# Crystals of three elements: screening by minimum direct gap

Which of these 13 crystals of three elements reaches a minimum direct gap of 2.728 eV within 0.200 eV? Running them in turn with GLLB-SC in GPAW. Before these runs, all structures were relaxed with PBE. Candidates and their mean atomic mass, known in advance:

```
candidate  structure  mean atomic mass (u)
MgZnO2          R-3m                 30.42
SiGe3O8         P2/m                 31.16
ZnCdTe2        P-4m2                108.25
Y4N3F3          P2/m                 45.46
Si6Ge5Sn          Cm                 54.20
GaInN2         P-4m2                 53.14
MgTiO3           R-3                 24.03
AuHO2         Pmn2_1                 57.49
K4CdP2          R-3m                 47.25
Ca2SbF          R-3m                 55.23
AlAsO4           I-4                 27.65
Al7BN8            Pm                 19.48
ZrTiO4         I-4m2                 33.85
```

We pick using a trend seen before in crystals of three elements. Those with a higher mean atomic mass mostly have a smaller minimum direct gap. The trend is not assumed beyond crystals of three elements. ZnCdTe2 first. Result: 1.344 eV. Under target, so lower mean atomic mass next. Candidate AuHO2, mean atomic mass 57.49 u. Result: 2.804 eV. So this crystal meets the target of 2.728 eV. Search finished after two runs.